For ZnTe (zinc blende), we look for the thickness of a film with (110) faces at which the band gap equals 2.04 eV to within 0.03 eV. Each run uses r2SCAN in VASP. We can run the calculation at 4.3, 8.6, 12.8 and 17.1 Å, but not at any other setting.

At 4.3 Å, the first result is 2.72 eV.

Run one was made at the edge of the available settings. Its value was too high, which leaves settings on one side only. Setting 8.6 Å comes next and gives 2.33 eV.

Going further in the same direction, the run at 17.1 Å gives 2.05 eV.

This is within the tolerance, so the search stops here.